At what biaxial strain in the (001) plane does the mean nearest-neighbour distance of TiCo3Ir3Mo (P-4m2) reach 2.5979 Å, to within 0.0002 Å? This question is addressed here by calculations with PBEsol in GPAW 26.7.0. The set of settings at which calculations were possible is limited to -1, 0, +1 and +2 %.

Calculated at +2 %, the value is 2.5988 Å. Given that the present result is too high, and given that stretching a crystal usually moves its atoms apart, the appropriate next setting is 0 %. It gives 2.5979 Å. This value meets the target of 2.5979 Å within the tolerance, so no further runs are required.